# Finding the biaxial strain in the (010) plane that gives ZnCd2C3N6 (C2/m) the wanted volume per atom

The task here is to find the biaxial strain in the (010) plane at which ZnCd2C3N6 (C2/m) has a volume per atom of 12.295 Å³, allowing 0.020 Å³ either way. The calculations use r2SCAN+D3(BJ)-ATM in the unnamed plane-wave code. The settings at which I am able to carry out runs are -1, 0, +1 and +2 %.

A run at 0 % comes first, and it yields 12.178 Å³. My result is too low at this point. Since stretching a crystal usually gives it more volume, the next setting should be +2 %. It gives 12.419 Å³. Fitting a straight line through the two latest runs, I estimate +1.0 %. At +1 %, the closest setting available, the value is 12.294 Å³. This is within the tolerance, so the search ends here.